For BN (P6_3/mmc), we look for the biaxial strain in the (0001) plane at which the density equals 2.429 g/cm³ within a tolerance of 0.010 g/cm³. The answer is found by running LDA calculations in CP2K at several settings. Runs can be carried out at -1.5, 0, +1.5 and +3 % and at no other settings.

At 0 %, the starting point, the calculation yields 2.346 g/cm³. The value so far was too low, and since stretching a crystal usually lowers its density, the search moved to -1.5 %, which gave 2.424 g/cm³. With this the search was complete, since the result is within the tolerance.